# Crystals that contain titanium: selection of a crystal with a given density

Among 12 crystals that contain titanium, a crystal with a density of 6.576 g/cm³ ± 0.300 g/cm³ is sought. Candidates are calculated one after another using VASP at the PBEsol level.

The mean atomic mass is known for all candidates, as shown in the table.

| candidate | structure | mean atomic mass (u) |
|---|---|---|
| HfTi2CN2 | Immm | 52.4 |
| TiPbTeO2 | I4mm | 82.9 |
| TiMo4 | R-3m | 86.3 |
| ZrTiW2N4 | Pmm2 | 70.3 |
| Ti2AlN | R-3m | 34.2 |
| HfTiS4 | I-4 | 59.1 |
| TiCoIr2 | P4mm | 122.8 |
| MgTiN2 | R-3m | 25.0 |
| ZrTi3N4 | Pm-3m | 36.4 |
| Ti6VC2N5 | R3m | 30.9 |
| La3TiO6 | P-62m | 56.1 |
| LiTiRh2 | Heusler | 65.2 |

Earlier results for crystals that contain titanium show that those with a higher mean atomic mass mostly have a higher density. This is used to guide the choice of candidates.

MgTiN2 was calculated first and yielded 4.301 g/cm³.

To bring the value up, the next pick had a higher mean atomic mass. It was ZrTi3N4, whose mean atomic mass was 36.4 u, and the result was 6.006 g/cm³.

As the last result is too low, HfTi2CN2, with a higher mean atomic mass (52.4 u), was calculated next and gave 8.454 g/cm³.

The range from 36.4 u to 52.4 u is indicated for the mean atomic mass of the wanted crystal by the results so far and by the rule used to guide the search. No untried candidate is found in that range, so the search is closed without a result. The closest value obtained was that of ZrTi3N4, 6.006 g/cm³.